ScPb2SbO6 (P4/mmm): finding the biaxial strain in the (100) plane for a given minimum direct gap

Task: determine the biaxial strain in the (100) plane for which the minimum direct gap of ScPb2SbO6 (P4/mmm) equals 2.07 eV to within 0.01 eV, using optB88-vdW calculations in VASP 6.6.1. The crystal structures had previously been relaxed with r2SCAN. The available settings are 0, +1.2, +2.4 and +3.6 %. Runs cannot be performed anywhere else.

Run 1 at 0 %: 2.36 eV. The first run, at the outermost setting, gave a value that is too high. With that, the search can only move in one direction. Next comes +1.2 %, with a result of 2.26 eV.

Linearly, the target would lie at about +3.5 %. The closest setting available is +3.6 %. It gives 2.07 eV. That is close enough to the target, so we stop here.